Finding the pressure that gives BaZr2PbO6 (P4/mmm) a chosen lattice parameter a

For BaZr2PbO6 (P4/mmm) I look for the pressure at which the lattice parameter a comes to 4.1536 Å, within 0.0050 Å, using PBEsol calculations in VASP 6.6.1. My calculations are limited to the following settings: 0, 3, 6 and 9 GPa.

At 0 GPa I obtain 4.1680 Å. The value so far is too high. Since pressure usually shortens the lattice parameters, I move to 3 GPa, which gives 4.1439 Å. I cannot reach 4.1536 Å with the settings available. The neighbours 0 GPa and 3 GPa bracket it without either being within the tolerance. My best choice is 3 GPa, with 4.1439 Å, and a straight line between the two results suggests about 1.8 GPa.